**Target density within a set of crystals that contain boron**

This report tracks a search among 12 crystals that contain boron for a density of 7.77 g/cm³ within 0.20 g/cm³, using MACE-MPA-0 in MACE, one candidate per run.

Each candidate's mean atomic mass is known beforehand:

```
candidate           mean atomic mass (u)
CaGeBN (P4/nmm)                       34
WMoB2 (I-4m2)                         75
AlGa2B3P3N3 (P31m)                    28
Al2B2AsN3 (Amm2)                      24
Al2FeB6 (C2/m)                        19
Fe6CoNiB8 (Pm)                        34
RuB2 (Pmmn)                           41
AlGaFe4B4 (Cmmm)                      36
ScAlB2N4 (Pm)                         19
Y3ScB8 (P6/mmm)                       33
ScVB4 (Pmmm)                          23
In5BN6 (R3)                           56
```

Among crystals that contain boron, a higher mean atomic mass has mostly gone with a higher density in earlier results, and the choice follows this. The first calculation, for Al2FeB6, gives 3.97 g/cm³. Too low. We move to a higher mean atomic mass and take RuB2 (41 u), which gives 7.64 g/cm³. That matches the target of 7.77 g/cm³, so this crystal is the one sought. The search ends after two runs.